Among 12 crystals of space group P4/mmm, one with a density of 16.17 g/cm³ (tolerance 0.20 g/cm³) is sought. Each candidate is calculated separately, PBEsol in VASP 6.6.1. Already available for all candidates is the mean atomic mass:

| candidate | mean atomic mass (u) |
|---|---|
| Al5CoW2 | 70.2 |
| CaHfAg2Sn4 | 113.6 |
| LiCdAu6 | 162.6 |
| LiCu4Sb2P | 67.0 |
| Ti3NbMo4 | 77.5 |
| Ti2SnPbSe6 | 89.5 |
| Co2Pd | 74.8 |
| YMgNO | 35.8 |
| BaMnPd2 | 101.3 |
| AlNi6Pt | 71.8 |
| Ti2GaAgO6 | 36.9 |
| FePd6Sb | 102.0 |

Earlier results for crystals of space group P4/mmm show that those with a higher mean atomic mass mostly have a higher density. This guides the choice of the next candidate.

1. Al5CoW2 is calculated first and gives 8.17 g/cm³.
2. Too low, so a crystal with a higher mean atomic mass is next: LiCdAu6 (mean atomic mass 162.6 u). It gives 16.18 g/cm³.

The result is close enough to 16.17 g/cm³, and the search ends with this crystal.